For Sr6ZnRu2O12 (C2/m), we look for the biaxial strain in the (001) plane that gives a volume per atom of 13.20 Å³ within 0.04 Å³. Each run is a calculation with PET-OMAD-S+D3(BJ) in UPET. Calculations can be carried out only at the following settings: -2.4, -1.2, 0, +1.2 and +2.4 %.

At +2.4 %, the calculation yields 13.59 Å³. The value obtained so far is too high. Since stretching a crystal usually gives it more volume, the next run uses +1.2 %, which gives 13.39 Å³. From the last two runs, a linear estimate gives about +0.1 %. The next run is made at 0 %, the setting closest to it, with the result 13.19 Å³. The result falls within the tolerance, and the search stops after three runs.

The following table records each of the preceding runs, arranged in the order in which they were made.

| strain (%) | volume per atom (Å³) |
|---|---|
| 2.4 | 13.59 |
| 1.2 | 13.39 |
| 0 | 13.19 |